Choosing the pressure for a target lattice parameter a in ZrTiS4 (P-3m1)

Our goal here: a lattice parameter a of 3.541 Å for ZrTiS4 (P-3m1), within 0.002 Å, by choosing the right pressure. All runs are done with optB88-vdW in SIESTA. The settings we are able to run are 0, 0.5, 1, 1.5 and 2 GPa, and no others.

Starting at 1.5 GPa, we obtain 3.533 Å.

We know that pressure usually shortens the lattice parameters. With the current value too low, that points towards 0.5 GPa, and the run there gives 3.548 Å.

A straight line through the last two runs reaches the target at about 0.97 GPa. The nearest setting available is 1 GPa, which gives 3.540 Å.

The result lies within the tolerance, which completes the search.